For Al5Cu6 (C2/c), the biaxial strain in the (001) plane is sought at which the density equals 5.380 g/cm³, within 0.004 g/cm³. Calculations with PET-OMAD-S, carried out in UPET 0.3.1, provide the answer. Only the settings 0, +1, +2 and +3 % are accessible to calculation.

The search begins at 0 %, where the value obtained is 5.470 g/cm³.

At this stage the result is too high. It is known that stretching a crystal usually lowers its density, and the search therefore moves to +2 %, where the value is 5.403 g/cm³.

A linear estimate from the last two results places the target near +2.7 %. The run is therefore made at +3 %, the closest setting available, and yields 5.383 g/cm³.

The deviation from the target is within the tolerance, and the search ends here.

A complete list of the runs, arranged in the order in which they were made, is given below.

```
strain (%)  density (g/cm³)
0                     5.470
2                     5.403
3                     5.383
```